Matching a wanted band gap within a set of crystals that contain arsenic

We look for a band gap of 0.76 eV, within 0.06 eV, among 11 crystals that contain arsenic. Each candidate is calculated separately. The method is r2SCAN, the program GPAW 26.7.0. We did not relax the structures again. They had been relaxed with PBEsol before.

Each candidate's mean atomic mass is known in advance. It is listed below.

```
candidate       structure  mean atomic mass (u)
Al2SbAs            Pmn2_1                  62.7
TaAs               I4_1md                 127.9
Al3Ga3Sb2As2P2         Pm                  62.1
K2AgAs               Cmcm                  65.2
Sc2TlAs2P           P-6m2                  79.2
Ga2In2SbAs3            Cm                  89.5
Al3Ga3AsP5             Cm                  43.3
AlGa2As2P              Pm                  57.9
In4SbAsP2           I-42m                  89.7
Ga2AsP                R3m                  61.3
GaAuAsP              Pmm2                  93.1
```

The mean atomic mass helps us here. In earlier results for crystals that contain arsenic, crystals with a higher mean atomic mass mostly had a smaller band gap.

1. First we calculate Sc2TlAs2P. Its band gap is 0.00 eV.
2. Too low. We need a lower mean atomic mass, so we take AlGa2As2P (57.9 u). It gives 1.54 eV.
3. Linear estimate puts the mean atomic mass at about 68.7 u, so K2AgAs (65.2 u) is next. It gives 1.48 eV.

No crystal was found. The wanted mean atomic mass lies between 65.2 u and 79.2 u, judging by the results and the rule that guided the search. The untried candidates all fall outside this range. The closest was K2AgAs, with 1.48 eV.